### Which biaxial strain in the (001) plane gives Si3GeO8 (Immm) the mean nearest-neighbour distance we want?

For Si3GeO8 (Immm), the aim is a mean nearest-neighbour distance of 1.789 Å, within 0.002 Å. The question is what biaxial strain in the (001) plane gets there, and PBE calculations in SIESTA answer it. Here the choice is restricted: a run can be set up at -1.5, -0.75, 0, +0.75 and +1.5 %, but nowhere else.

Starting at 0 %, the calculation gives 1.798 Å.

The result so far is too high, and physics points the way: stretching a crystal usually moves its atoms apart. Moving accordingly to -0.75 % gives 1.789 Å.

That is within the tolerance, so the search ends after two runs.